We determine, with r2SCAN+D3(BJ)-ATM calculations in the unnamed code, the biaxial strain in the (0001) plane that brings the maximum zone-centre phonon frequency without LO shift of WSe2 (P6_3/mmc) to 313 cm⁻¹ within 1 cm⁻¹. Calculations are available only at -3.6, -2.4, -1.2 and 0 %.

At 0 %, the first run yields 310 cm⁻¹. Settings on only one side remain after the first run, at an extreme setting, returned a value that is too low. Running −2.4 % next gives 317 cm⁻¹.

A straight line through the two latest runs meets the target at roughly −1.0 %. The next run is therefore at −1.2 %, the nearest available setting, giving 313 cm⁻¹. The target value 313 cm⁻¹ is reached within the tolerance, which ends the search.

Below, the runs described in this section are listed in the order of execution.

| strain (%) | max. phonon at Γ, no LO shift (cm⁻¹) |
|---|---|
| 0 | 310 |
| −2.4 | 317 |
| −1.2 | 313 |